The question to be answered is at which biaxial strain in the (100) plane the strain normal to the plane of SnSiO4 (C2) reaches 0.30 %, within 0.03 %. It is answered by calculations with SevenNet-l3i5 in SevenNet. The settings at which a calculation may be performed are restricted to -3, -1.5, +1.5 and +3 %.

The search is begun at -3 %, where 0.39 % is found. The next setting is fixed by the observation that a crystal that is stretched in a plane usually gets thinner across it. As the present value is too high, the run is made at +1.5 %. It gives -0.10 %. A straight-line estimate from the last two runs gives approximately -2.2 %. The nearest possible setting, -1.5 %, is taken, and a value of 0.22 % results. The target of 0.30 % cannot be met with the available settings. It falls between the results for the adjacent settings -3 % and -1.5 %, neither of which is close enough. The setting -1.5 % is the nearest, with 0.22 %. By straight-line interpolation, the target would be reached at about -2.2 %.

For reference, every run is summarized below in the order of execution.

```
strain (%)  normal strain (%)
-3                       0.39
1.5                     -0.10
-1.5                     0.22
```